### Screening of films that contain phosphorus for a target electron affinity

Using CP2K 2026.2 and PBE+D4, the electron affinity of 13 films that contain phosphorus is calculated one candidate at a time until a value of 3.75 eV within 0.04 eV is found. The crystal structures had been relaxed beforehand with PBE. Listed below is the band gap of every candidate, as known from earlier calculations.

| candidate | crystal structure | film | band gap (eV) |
|---|---|---|---|
| Al4GaP5(11-20) | R3m | 5.8 Å | 0.444 |
| GaInAsP(11-20) | R3m | 10.3 Å | 0.948 |
| Al4SbAsP2(010) | Cm | 10.1 Å | 0.711 |
| Al4SbAs2P(11-20) | – | 8 Å, Sb at the surface | 0.983 |
| Ga2InAsP2(100) | Imm2 | 8.1 Å | 1.271 |
| AlGa4P5(100) | Imm2 | 7.8 Å | 1.386 |
| In2AsP(11-20) | R3m | 4.3 Å | 1.740 |
| Ga2SbP(11-20) | R3m | 4.1 Å | 1.442 |
| AlGaPN(11-20) | R3m | 3.5 Å | 0.737 |
| Al8SbAs4P2N(11-20) | – | 8 Å, N at the surface | 1.245 |
| Al4InAs2P3(010) | Cm | 4.0 Å | 2.084 |
| CuSi2P3(11-20) | P3m1 | 3.7 Å | 0.847 |
| GaBPN(11-20) | R3m | 4.8 Å | 0.479 |

Earlier results for films that contain phosphorus show that those with a larger band gap mostly have a smaller electron affinity. For films that contain phosphorus, this is used to guide the choice.

1. The electron affinity of Al4SbAs2P(11-20), taken first, comes out as 4.28 eV.
2. As the last value lies above the target, Ga2SbP(11-20), with a larger band gap of 1.442 eV, follows. It yields 3.75 eV.

The target of 3.75 eV is met, so this is the crystal that was looked for.